### Screening of crystals that contain zirconium with respect to formation energy

Which of 11 crystals that contain zirconium has a formation energy of -3.2441 eV/atom, within 0.1000 eV/atom, was determined by calculating the formation energy of the candidates one by one with PBEsol in VASP 6.6.1. The following table lists the candidates together with their volume per atom, taken from earlier calculations.

```
candidate   structure  volume per atom (Å³)
ZrTi3O8         I-42m                 10.12
ZrNb3Si4           Pm                 15.63
Zr2HfO6         P-3m1                 10.74
Zr2InB       P6_3/mmc                 19.21
MgZrTiO5       Cmc2_1                 12.34
Zr2TaWSi4        Pmmm                 16.09
Zr2HfAlN4        Pmm2                 10.98
ZrHf2N2           R3m                 13.76
Zr2GeSnO8        Amm2                 11.02
Zr3NbWMoN6         Cm                 11.18
ZrCrN2         P4/mmm                 10.54
```

Among crystals that contain zirconium, a larger volume per atom has been found in earlier results to go mostly with a higher formation energy, and the selection was guided accordingly. A value of -0.4620 eV/atom was obtained for the first candidate, Zr2InB. The value being above the target, the next candidate was MgZrTiO5, which has a smaller volume per atom (12.34 Å³). It gave -3.2062 eV/atom. This crystal is therefore the one that was sought, and the search was ended.